In this example, the strain along [0001] under uniaxial stress is sought at which the uniaxial stress of Mo2TeS3 (P3m1) reaches -0.54 GPa, within 0.10 GPa. The question is answered by calculations with LDA in CP2K. For this question, the settings at which runs can be carried out are -1.5, -0.75, +0.75 and +1.5 %, and no others.

First, the calculation is run at +1.5 %, giving 0.87 GPa.

The result obtained so far is too high. This can be corrected by using the fact that more stretching needs more tensile stress. On that basis -0.75 % is chosen, giving -0.55 GPa. This is within the tolerance, so the search is complete.